Calculations with HSE06, done in VASP, are used to find the biaxial strain in the (0001) plane at which the mean nearest-neighbour distance of AlGa2N3 (P3m1) comes to 1.9061 Å, within a tolerance of 0.0020 Å. For reference, the available settings are -2, -1, 0, +1 and +2 %, and no others.

The search starts at 0 %, with a result of 1.9157 Å. It is known that stretching a crystal usually moves its atoms apart. With the current value too high, the next setting to try is -2 %, which yields 1.8978 Å. From the last two runs, a linear estimate gives roughly -1.1 %. The next run is at -1 %, the nearest available setting, with a result of 1.9067 Å. The result meets the target within the tolerance, which ends the search after three runs.

Below, the runs described in this text are set out in the order they were done.

| strain (%) | mean nearest-neighbour distance (Å) |
|---|---|
| 0 | 1.9157 |
| -2 | 1.8978 |
| -1 | 1.9067 |